### Tuning the lattice parameter a of HgH4C3I2N (P-1) by pressure

Using r2SCAN+D4 in the unnamed plane-wave code, we search for the pressure at which HgH4C3I2N (P-1) has a lattice parameter a of 4.2652 Å, to within 0.0300 Å. Calculations are available only at 0, 2, 4 and 8 GPa.

At 0 GPa, the first calculation yields 4.4443 Å.

The value so far is too high. Since pressure usually shortens the lattice parameters, the next run used 4 GPa, which gave 4.1394 Å.

From the last two runs, a linear estimate puts the target at about 2.3 GPa. The closest available setting is 2 GPa, which gives 4.2510 Å.

The target of 4.2652 Å is thus met within the tolerance, and the search stops here.

The table below lists every run described above, in chronological order.

| pressure (GPa) | a (Å) |
|---|---|
| 0 | 4.4443 |
| 4 | 4.1394 |
| 2 | 4.2510 |